## Volume per atom of Hf2SnPbO6 (Amm2) as a function of biaxial strain in the (010) plane

This entry determines the biaxial strain in the (010) plane at which Hf2SnPbO6 (Amm2) attains a volume per atom of 13.855 Å³, within a tolerance of 0.020 Å³. The calculations use LDA and were run in VASP 6.6.1. Only the settings -1, 0, +1 and +2 % are accessible to calculation.

Starting at 0 %, one obtains 13.698 Å³. The value obtained so far is too low. Since stretching a crystal usually gives it more volume, the next run is made at +2 %, which gives 14.026 Å³. On a linear estimate from the preceding two runs, the target should be met near +1.0 %. The next run is at +1 %, the nearest setting available, and gives 13.862 Å³. It agrees with the target of 13.855 Å³ within the tolerance, which concludes the search.